This part asks at which biaxial strain in the (10-10) plane the density of BaMgC2O6 (R-3m) comes to 3.874 g/cm³, with a tolerance of 0.006 g/cm³. To answer this, calculations were run with PET-OMAD-S in UPET. No settings other than 0, +0.75, +1.5 and +2.25 % can be used in the calculations.

A first run is made at +1.5 %, and it gives 3.793 g/cm³. The current result is too low. From physics it is known that stretching a crystal usually lowers its density. Following this, the next run used 0 % and gave 3.873 g/cm³. The result is within the tolerance, so the search is complete after two runs.